Here 10 crystals of space group Amm2 are searched for a minimum direct gap of 4.474 eV, within 0.070 eV. HSE06@PBE runs in GPAW take them one after another. All crystals were relaxed with rev-vdW-DF2 first.

Known in advance, the mean atomic mass of each candidate is listed below:

| candidate | mean atomic mass (u) |
|---|---|
| MgSn3O4 | 55.55 |
| BSbN2 | 40.15 |
| AlB2N3 | 15.10 |
| HgSbI2N | 118.03 |
| MoSiN2Cl4 | 36.73 |
| WMoO6 | 46.97 |
| In2ICl | 98.00 |
| MoSiH4N2 | 19.51 |
| Pb2AsI | 154.06 |
| Sn6SeO5 | 72.60 |

Among crystals of space group Amm2, those with a higher mean atomic mass mostly have a smaller minimum direct gap, according to earlier results. The choice follows that.

To begin, HgSbI2N was calculated. It gives 2.333 eV.

To bring the value up, the next candidate has a lower mean atomic mass: MoSiH4N2 (19.51 u). It returns 2.887 eV.

The last result is below the target, so the search moves to a lower mean atomic mass. AlB2N3, with 15.10 u, gives 4.475 eV.

Done in three runs: this crystal is the one that was looked for.